Reaching a set volume per atom in B (R-3m) by adjusting the biaxial strain in the (0001) plane

At which biaxial strain in the (0001) plane does the volume per atom of B (R-3m) come to 6.95 Å³, within 0.02 Å³? Calculations with r2SCAN+rVV10 in VASP 6.6.1 answer this. The data set covers -3, -2, -1 and 0 % and no intermediate settings.

The search opens with a run at 0 %, which gives 7.21 Å³.

So far the result is too high, and stretching a crystal usually gives it more volume. This points to -2 % as the next setting. It gives 6.95 Å³. With the target of 6.95 Å³ met within the tolerance, the search ends.